From a set of 11 crystals that contain magnesium, a crystal with a band gap of 1.53 eV, allowing a deviation of 0.08 eV, is to be found. Each candidate is calculated individually in the unnamed code at the LDA level. Below, each candidate is listed with its mean nearest-neighbour distance from earlier calculations.

| candidate | structure | mean nearest-neighbour distance (Å) |
|---|---|---|
| MgNbAl2O6 | R32 | 1.8817 |
| MgAu | CsCl type | 2.7875 |
| MgZnSe2 | P3m1 | 2.4439 |
| MgZn3Be2Se6 | P31m | 2.3053 |
| MgSnO2 | P4mm | 2.0233 |
| MgCN2 | R-3m | 1.4577 |
| MgZnCdTe3 | Imm2 | 2.6859 |
| MgZn3Pb2Se6 | P31m | 2.5063 |
| MgTi | R-3m | 2.8372 |
| Mg4SiGe | P4/mmm | 2.7138 |
| MgZnIn4O8 | F-43m | 2.0446 |

The choice of candidates is guided by earlier results for crystals that contain magnesium, in which a larger mean nearest-neighbour distance mostly goes with a smaller band gap.

The search starts with MgAu, which gives 0.00 eV. The last result falls short of the target. A candidate with a smaller mean nearest-neighbour distance is therefore calculated: MgZn3Be2Se6 (2.3053 Å), which yields 2.06 eV. A linear estimate from the last two results places the target near a mean nearest-neighbour distance of 2.4294 Å. The closest remaining candidate is MgZnSe2, at 2.4439 Å, which yields 1.58 eV. This crystal is therefore accepted as the one looked for, and the search is concluded.